**Screening crystals that contain cadmium for a target bulk modulus**

Among 13 crystals that contain cadmium, which reaches a bulk modulus of 64.7 GPa to within 4.0 GPa? Unnamed-code calculations with PBEsol, one candidate at a time, will tell. Earlier calculations give the following mean nearest-neighbour distances for the candidates.

\begin{tabular}{lrr}
\hline
candidate & structure & mean nearest-neighbour distance (Å) \\
\hline
MgZnCd2Te2Se2 & P1 & 2.563 \\
ZnCdHgTe3 & P3m1 & 2.719 \\
Mg2Zn2CdSe5 & I-4m2 & 2.506 \\
CdP4 & P2\_1/c & 2.270 \\
Zn2Cd4TeS5 & C2 & 2.433 \\
ZnCdSe2 & P3m1 & 2.491 \\
Cd2AsP3 & C2 & 2.349 \\
Zn5CdO6 & P3m1 & 1.979 \\
Cd3SeS2 & Imm2 & 2.539 \\
Mg4ZnCdO6 & Pm & 2.116 \\
Cd2SeO & P-4m2 & 2.368 \\
CaCdGeP2 & P6\_3mc & 2.570 \\
Cr2CdS4 & spinel & 2.400 \\
\hline
\end{tabular}

The mean nearest-neighbour distance serves as a guide here, since earlier results for crystals that contain cadmium show that a larger mean nearest-neighbour distance mostly comes with a lower bulk modulus.

The calculation for CaCdGeP2, the first candidate, yields 53.7 GPa. The result is below the target. We move to a smaller mean nearest-neighbour distance and take ZnCdSe2 (2.491 Å), which gives 56.3 GPa. From the last two results, a linear estimate puts the target near a mean nearest-neighbour distance of 2.236 Å. The next candidate is therefore CdP4, with 2.270 Å. It gives 64.9 GPa. This crystal is the one sought, and the search ends here.